Setting the volume per atom of ZnTe (zinc blende) by adjusting the share of Te replaced by S

I want the share of Te replaced by S at which ZnTe (zinc blende) has a volume per atom of 27.703 Å³, to within 0.400 Å³. To find it, I run PBEsol calculations in VASP. For the calculations, I am limited to 0, 25, 50, 75 and 100 %.

I start at 75 %, which gives 21.267 Å³. The result falls short of the target. I do not yet know the direction, so I try 25 % next, giving 25.588 Å³. A linear estimate from the last two runs puts the target at about 1 %. I use the nearest setting, 0 %, and obtain 27.931 Å³. This is within the tolerance, so the search ends here after three runs.